This search looks for the strain along [001] under uniaxial stress at which the band gap of Zn2TeSe (P-4m2) equals 0.898 eV, with a tolerance of 0.007 eV. The calculations are done with PBEsol+D3 in GPAW 26.7.0. Relaxation of the structures was done separately, with PBEsol, before the present calculations. Calculations are available only at 0, +1, +2 and +3 %.

Starting at +2 %, the calculation returns 0.911 eV. Since the value is too high and one run cannot indicate the direction, +3 % is tried next and gives 0.877 eV. The results for +2 % and +3 %, two neighbouring settings, enclose the target of 0.898 eV, yet neither is within the tolerance. No setting is found. The best available is +2 %, with 0.911 eV. Linear interpolation between the two suggests about +2.4 %.